### Finding a given mean nearest-neighbour distance among crystals that contain magnesium

Candidates: 10 crystals that contain magnesium. Target mean nearest-neighbour distance 1.96 Å ± 0.03 Å. One calculation per candidate, AM05, SIESTA 5.4.2.

Mean atomic mass is available for every candidate:

```
candidate    structure  mean atomic mass (u)
BaMg2P2          P-3m1                  49.6
MgPbS2            P3m1                  73.9
Mg3Cu2P2S       P4/mmm                  36.8
MgHgS2             R3m                  72.3
MgZnO2             R3m                  30.4
MgH2            rutile                   8.8
MgTiS3              P1                  33.7
Mg2TeS           P-4m2                  52.1
MgZn3Te2Se2       P3m1                  79.2
MgAu         CsCl type                 110.6
```

Previous results for crystals that contain magnesium: higher mean atomic mass, mostly larger mean nearest-neighbour distance. Used to order the candidates.

Start with MgZn3Te2Se2: 2.56 Å. Too high, so the search moves to a lower mean atomic mass. MgH2, with 8.8 u, gives 1.94 Å. That meets the target of 1.96 Å, so this crystal is the one looked for. Stopped after two runs.